### A beginner's guide to choosing among crystals of space group P-3m1 by elastic constant C13

Our question: among 9 crystals of space group P-3m1, which one has an elastic constant C13 of 164.49 GPa, to within 5.00 GPa? Each candidate is calculated separately with SevenNet-0 in SevenNet.

Earlier calculations give the mean nearest-neighbour distance for every candidate, as shown in the following table.

```
candidate   mean nearest-neighbour distance (Å)
AgAuPd2Sn2                                2.788
Pb3Se2S                                   3.063
CuAu5Sn6                                  2.817
Sc2InN3                                   2.264
Sc2AlN3                                   2.172
Hf2NbCN2                                  2.270
Sc2GaN3                                   2.204
SnPb2S3                                   2.968
Mg3Bi2                                    3.016
```

For crystals of space group P-3m1, earlier results suggest that a larger mean nearest-neighbour distance usually goes with a lower elastic constant C13. This helps us decide which candidate to try.

We start with CuAu5Sn6. The calculation gives 61.64 GPa. We are below the target, so we go to Hf2NbCN2, whose mean nearest-neighbour distance of 2.270 Å is smaller. This gives 253.85 GPa. To bring the value down toward the target, we try AgAuPd2Sn2, with a larger mean nearest-neighbour distance of 2.788 Å. The result is 83.36 GPa. The search is now finished, and it has not found the crystal we were after. From the rule behind the search and the values computed so far, the mean nearest-neighbour distance should fall between 2.270 Å and 2.788 Å. Checking the remaining candidates shows that none of them is in this range. The nearest result came from AgAuPd2Sn2, at 83.36 GPa.